Finding the biaxial strain in the (110) plane that gives GaAlP2 (P-4m2) a chosen effective electron mass

We want to know at which biaxial strain in the (110) plane the effective electron mass of GaAlP2 (P-4m2) reaches 0.340 mₑ, within 0.002 mₑ. We answer this with r2SCAN calculations in VASP 6.6.1. Runs are available at 0, +1.2, +2.4 and +3.6 % and at no other settings.

Starting at +3.6 %, we get a result of 0.335 mₑ. With the starting setting at the edge of what is available and its result below the target, the search can only proceed in one direction. It moves to +1.2 %, where the calculation returns 0.347 mₑ.

Fitting a straight line through the last two runs, we expect the target near +2.6 %. The closest setting available is +2.4 %, and there the result is 0.340 mₑ. This is within the tolerance, so the search is complete.